To find the strain along [0001] under uniaxial stress at which GaInN2 (R-3m) has a density of 7.691 g/cm³ (within 0.006 g/cm³), I did a series of SevenNet-l3i5 runs with SevenNet 0.13.0. Bear in mind that the only settings available for runs are 0, +1, +2 and +3 %.

To begin with I did a run at 0 % and got 7.724 g/cm³. Because stretching a crystal usually lowers its density, a value that is too high tells you which side of the range to search. I therefore went to +2 % and got 7.651 g/cm³. Going by a straight line through the two most recent runs, the target should lie near +0.9 %. I used the nearest available setting, +1 %, which gave 7.688 g/cm³. That falls within the tolerance, so no further runs were needed.